This search identifies, among 14 films that contain strontium, a crystal whose density of states near the Fermi level equals 1.533 states/eV per atom within 0.050 states/eV per atom, calculating one candidate at a time (r2SCAN, VASP).

Each candidate's mean nearest-neighbour distance, taken from earlier calculations, is listed in the table.

```
candidate        crystal structure    film  mean nearest-neighbour distance (Å)
SrHfB2C2(11-20)              P-3m1   7.4 Å                                1.976
SrAl4(100)                  I4/mmm   6.6 Å                                2.816
SrZrPI(11-20)                  R3m   6.0 Å                                2.777
BaSr4(10-11)                  R-3m  10.9 Å                                4.227
SrPd2BiP(110)                 I4mm   4.4 Å                                2.529
SrPd2As2(100)               I4/mmm   4.4 Å                                2.567
SrCa3(111)              Cu3Au type   6.4 Å                                3.859
Sr2VO4(001)                 I4/mmm  18.9 Å                                2.110
SrCaN(110)                    P2/m  12.6 Å                                2.421
SrSi2(110)                I4_1/amd  10.9 Å                                2.602
Sr2CuO4(001)                I4/mmm  12.2 Å                                2.096
SrCd(110)                CsCl type  11.2 Å                                3.372
SrHf5(110)                    P2/m   8.3 Å                                2.966
SrSnP(001)                  P4/nmm   8.9 Å                                2.634
```

For films that contain strontium, earlier results link a larger mean nearest-neighbour distance mostly to a higher density of states near the Fermi level. This guides the selection. First, SrSi2(110) is calculated: 0.376 states/eV per atom. To raise the result, the next candidate has a larger mean nearest-neighbour distance: BaSr4(10-11) at 4.227 Å, yielding 1.502 states/eV per atom. This is the crystal sought, found after two runs.